## Screening crystals of space group P3m1 that contain phosphorus by longitudinal speed of sound

There are 10 crystals of space group P3m1 that contain phosphorus to choose from. We want one whose longitudinal speed of sound is 6.233 km/s, within 0.100 km/s, and we calculate one candidate at a time with MACE-MPA-0 in MACE.

The mean nearest-neighbour distance of each candidate has been calculated before. These results are collected below.

| candidate | mean nearest-neighbour distance (Å) |
|---|---|
| In6As5P | 2.65 |
| AlIn2P2N | 2.30 |
| AlB2AsP2 | 2.03 |
| FeMoAsP | 2.35 |
| Al3SbAsP | 2.46 |
| Ga2BP3 | 2.18 |
| AlGa2PN2 | 2.02 |
| FeMoSbP | 2.42 |
| B2PN | 1.70 |
| FeMoBiP | 2.46 |

We can make use of earlier results for crystals of space group P3m1 that contain phosphorus. In those, the mean nearest-neighbour distance and the longitudinal speed of sound mostly move in opposite directions, so a larger mean nearest-neighbour distance points to a lower longitudinal speed of sound. Our first calculation is for AlB2AsP2. The longitudinal speed of sound is 6.972 km/s. Too high. To bring the value down, we move to a larger mean nearest-neighbour distance. The next candidate is Ga2BP3 with 2.18 Å, and it gives 6.218 km/s. That is close enough to 6.233 km/s, and the search ends with this crystal.